This search asks which pressure gives TiWO5 (I4mm) a lattice parameter a of 5.0894 Å, within 0.0010 Å. The calculations are done with LDA in VASP 6.6.1. Runs can be done at 0, 1.5, 3 and 6 GPa, but not at any setting in between or beyond.

Our starting point is 0 GPa, which gives 5.1025 Å.

Physics helps here: pressure usually shortens the lattice parameters. As the current value is too high, we move to 3 GPa. The result is 5.0891 Å.

This lies within the tolerance, and we stop here after two runs.

If we interpolate between the runs, the value of exactly 5.0894 Å falls at about 2.93 GPa.